We seek the biaxial strain in the (001) plane at which the band gap of LaScSi2O7 (C2) reaches 4.70 eV within 0.01 eV, using calculations with PBE in VASP 6.6.1. Calculations are available only at -3, -2, -1 and 0 %.

The calculation at -2 % comes first and gives 4.66 eV. Too low, but with one run the direction is unknown. A second run at -3 % gives 4.69 eV. This meets the target within tolerance, which ends the search.